# A target Debye temperature among crystals of four elements

Which of 12 crystals of four elements has a Debye temperature of 191.3 K? A deviation of up to 20.0 K is accepted. The Debye temperature is computed with MACE-MPA-0+D3(BJ) in MACE 0.3.16, for one crystal after another. The table below gives the known mean nearest-neighbour distance of each candidate. The values are taken from earlier calculations.

```
candidate    structure  mean nearest-neighbour distance (Å)
AlGa5In2O12         P1                               1.8943
Ga2InCuO4        P-6m2                               1.9848
Li2TaNbO6          R-3                               1.9838
Mg2SiGeO6         C2/m                               1.8815
Mg4TiSnO8         P2/m                               2.0072
Sr3ZrTi2O9       P-3m1                               2.1266
Ba2TaAlO6        Fm-3m                               2.1526
CsRbNi2Cl6       P-6m2                               2.6316
Y7ScIn4N12      I4/mmm                               2.3676
Mg3Zn2CdTe6       P3m1                               2.7252
Al2SiGeO7           Cm                               1.7095
Mg3ZnGe2O8       P-3m1                               1.8625
```

Earlier results for crystals of four elements show that those with a larger mean nearest-neighbour distance mostly have a lower Debye temperature. This guides the choice of candidates.

The first calculation is for Li2TaNbO6. The Debye temperature is 603.2 K. The target is lower than this result. The next choice is Mg3Zn2CdTe6, whose mean nearest-neighbour distance is larger, at 2.7252 Å. It gives 182.2 K. This is the crystal the search was looking for. It was found after two runs.